### Dependence of the strain normal to the plane of Y2Si2O7 (C2/m) on the biaxial strain in the (100) plane

The question is at which biaxial strain in the (100) plane the strain normal to the plane of Y2Si2O7 (C2/m) reaches 1.32 %, within 0.10 %. Calculations with MACE-MPA-0+D3(BJ) in MACE 0.3.16 provide the answer. Calculations are available only at -1.6, -0.8, +0.8 and +1.6 %, so the search is confined to these settings.

The first calculation, at −0.8 %, gives 0.67 %.

Because a crystal that is stretched in a plane usually gets thinner across it, a result that is too low points to the side of the range where −1.6 % lies, and the run at that setting gave 1.33 %. The result of 1.33 % at −1.6 % lies within the tolerance, and the search ends after two runs.